# Finding the pressure that gives KScHf2O6 (Amm2) a chosen lattice parameter a

The target is a lattice parameter a of 8.03 Å for KScHf2O6 (Amm2), within 0.01 Å, and the variable to adjust is the pressure. Each run was a calculation with PET-OMAD-S+D3(BJ) in UPET 0.3.1. For this part of the report, the only settings that could be modelled were 0, 2.5, 5 and 10 GPa.

A first run was made at 0 GPa, and the result is 8.09 Å.

It is known that pressure usually shortens the lattice parameters. As the result up to this point was too high, this pointed towards 5 GPa, which gave 8.03 Å.

This lies close enough to the target of 8.03 Å, and the search was therefore stopped after two runs.